Using MACE-MPA-0 in MACE, we calculate the mean nearest-neighbour distance of Al2FeCoAs2 (R-3m) at several values of the biaxial strain in the (11-20) plane until it reaches 2.409 Å, within 0.002 Å. Calculations are available only at -2, -1, 0, +1 and +2 %, so the answer has to be chosen from among these settings.

The search opens with a run at +2 %, which gives 2.422 Å. As the value we have is too high, we use the fact that stretching a crystal usually moves its atoms apart to decide where to go next. This points to +1 %, for which the calculation gives 2.416 Å.

Drawing a straight line through the last two results, we expect the target near -0.2 %. We therefore run at 0 %, the closest available setting, and obtain 2.410 Å. That is close enough to the target, and the search is complete after three runs.